The aim is to find the biaxial strain in its plane at which ZrHfSe4 (single layer) has a minimum direct gap of 0.772 eV, within 0.020 eV. The runs use PBE in Quantum ESPRESSO. All structures were first relaxed with PBEsol. The values were then calculated on these structures. Calculations are available only at 0, +1, +2 and +3 %.

The first run, at +1 %, gives 0.554 eV. The value is below the target. The direction is not yet known, so a second run follows at +3 %. The result is 0.779 eV. The result lies within the tolerance. No further runs were needed.